To find which of 12 crystals of space group P3m1 has a minimum direct gap of 1.422 eV within 0.100 eV, I calculated the minimum direct gap for one candidate at a time with r2SCAN in GPAW. From earlier calculations we already know the formation energy of each candidate:

| candidate | formation energy (eV/atom) |
|---|---|
| Ge5SnTeSe5 | -0.1778 |
| Cd8TeSe3S4 | -0.7427 |
| AlGa4InSb6 | -0.2248 |
| ZnHgSe2 | -0.5303 |
| Y3ScO6 | -3.7942 |
| MgPbTeSe | -0.7650 |
| YScAlN3 | -1.6852 |
| AlBPN | -0.5797 |
| Au2BrCl | 0.0174 |
| Al3As2P | -0.6678 |
| Mg4Te2SeS | -1.2719 |
| LiInSe2 | -0.9656 |

A rule of thumb from earlier work on crystals of space group P3m1: where the formation energy is higher, the minimum direct gap is mostly smaller. This guides the choice here.

The first candidate is Mg4Te2SeS, and its minimum direct gap comes out at 2.344 eV.

Too high. A higher formation energy should help, so ZnHgSe2 is next, with a formation energy of -0.5303 eV/atom, and it gives 0.309 eV.

The linear estimate through the last two runs is a formation energy near -0.9359 eV/atom. The best match left is LiInSe2, with -0.9656 eV/atom, giving 0.542 eV.

So the search ends without a hit. Going by the results so far and the rule that guided the search, the crystal we want should have a formation energy between -1.2719 eV/atom and -0.9656 eV/atom, but none of the candidates left untried falls in that window. The closest we got was LiInSe2's, at 0.542 eV, after three runs.